We have 17 films with (100) faces and want one with an ionisation energy of 5.150 eV, give or take 0.100 eV. The ionisation energy is calculated with PBE, using VASP 6.6.1, for one crystal at a time. The following table gives the band gap for each candidate, as obtained in earlier calculations.

```
candidate         crystal structure                    film  band gap (eV)
Sc2GeTe3Se(100)                Imm2                   5.8 Å          0.860
Si3Pb2C5(100)                    C2                   7.5 Å          0.296
Al2GaAs3(100)                 I-4m2                  10.0 Å          0.816
Ga3SbAsP(100)                  Imm2                   4.1 Å          0.842
Sr2ZnCdP2F2(100)                  –  8 Å, Cd at the surface          0.471
LiMnAsO4(100)                   I-4                  12.4 Å          1.470
AlGaInAs3(100)                 Imm2                   8.3 Å          1.041
Li3AgBrCl3(100)                I4mm                  10.3 Å          2.690
BaFe2P2O8(100)                  P-1                   8.1 Å          0.397
Zn5TeSe4(100)                 I-4m2                   6.2 Å          1.538
Sr2MgZnP2F2(100)                  –  8 Å, Mg at the surface          0.778
Pd2TeSe3(100)                  P2_1                  18.2 Å          0.465
AlBiO3(100)                    C2/m                  11.8 Å          2.486
Al5As2P3(100)                  Imm2                   4.0 Å          2.166
ZrHfO4(100)                    P2_1                  15.3 Å          3.506
SiO2(100)                    rutile                  16.9 Å          4.547
Al6Sb2AsP3(100)                  C2                   6.1 Å          0.433
```

Earlier results for films with (100) faces show that those with a larger band gap mostly have a higher ionisation energy. We use this to guide the choice.

The first candidate is Sr2MgZnP2F2(100), and its ionisation energy comes out as 3.532 eV. To bring the result up, we pick a crystal with a larger band gap, namely AlBiO3(100) at 2.486 eV. The calculation gives 5.884 eV. Drawing a straight line through the two latest results, we expect the target at a band gap of about 1.953 eV. We take Al5As2P3(100), at 2.166 eV, and obtain 5.867 eV. Since we are above the target, we move to a smaller band gap. The candidate is LiMnAsO4(100) (1.470 eV), and it gives 6.046 eV. Here the rule of thumb fails: LiMnAsO4(100) takes us further from the target. The band gap alone does not decide the result, but we continue. To bring the result down, we pick a crystal with a smaller band gap, namely Al2GaAs3(100) at 0.816 eV. The calculation gives 5.183 eV. This crystal meets the target of 5.150 eV within the tolerance, so it is the one we were looking for. The search took five runs.